### Biaxial strain in the (001) plane and the in-plane stress of SiGe3 (P2_1/m)

Target: an in-plane stress of 1.5 GPa ± 0.4 GPa for SiGe3 (P2_1/m), by adjusting the biaxial strain in the (001) plane. Calculations: Tersoff, LAMMPS. Settings available for runs: -2, -1, +1 and +2 %. Intermediate values are not covered.

Starting at +2 %, the result is 3.3 GPa. So far the result is too high. It is known that more stretching needs more tensile stress, so +1 % is the next setting to try. It gives 1.7 GPa. That is close enough to the target of 1.5 GPa, and no further runs are needed.